# Screening crystals that contain yttrium for a prescribed minimum direct gap

We search 9 crystals that contain yttrium for a minimum direct gap of 7.969 eV, allowing a tolerance of 0.200 eV. Each candidate is treated individually with GPAW at the HSE06@PBE level. The crystal structures were relaxed beforehand with PBEsol.

Known values of mean atomic mass for the candidates are given below.

| candidate | structure | mean atomic mass (u) |
|---|---|---|
| Y2Ge2O7 | C2/m | 39.55 |
| YPO4 | I4_1/amd | 30.65 |
| Y2GaAsN4 | Pm | 47.31 |
| YSb5O12 | R-3m | 49.43 |
| KY3TeSeS3 | P-6 | 67.62 |
| Li4YTaO6 | C2 | 32.80 |
| Na2YS2F | Cmmm | 36.33 |
| YGaInN3 | Imm2 | 52.58 |
| LuYO3 | R-3c | 62.37 |

Among crystals that contain yttrium, previous calculations indicate that a higher mean atomic mass generally accompanies a smaller minimum direct gap, and the selection is made accordingly.

For the first candidate, YSb5O12, the calculation yields 4.680 eV.

The value lies below the target. The next candidate, YPO4, has a lower mean atomic mass of 30.65 u and gives 8.088 eV.

This crystal is therefore the one sought, and the search ends after two runs.